We want to find the pressure at which Cs2AuBiBr6 (P4/mmm) has a volume per atom of 35.3 Å³, give or take 0.3 Å³. To get there, we run PBEsol in GPAW 26.7.0. We can only run it at 0, 1, 2, 3 and 4 GPa, so those are the settings to pick from.

Starting at 4 GPa, we get 31.9 Å³. We know that pressure lowers the volume per atom. With the current value too low, the sensible next step is 3 GPa, and that gives 32.7 Å³. If you draw a straight line through the last two points, it reaches the target near −0.2 GPa. So we go to 0 GPa, the closest available, and get 35.8 Å³. The target lies between the results at 0 GPa and 3 GPa, so we try 2 GPa, which sits between them. It gives 33.5 Å³. With the target between the runs at 0 GPa and 2 GPa, 1 GPa is the natural next step. It gives 34.5 Å³. We end up between 0 GPa and 1 GPa, two adjacent settings whose results straddle 35.3 Å³. Neither is close enough. If we pick the nearer, that's 0 GPa at 35.8 Å³, and a straight line between the two results crosses the target at around 0.4 GPa.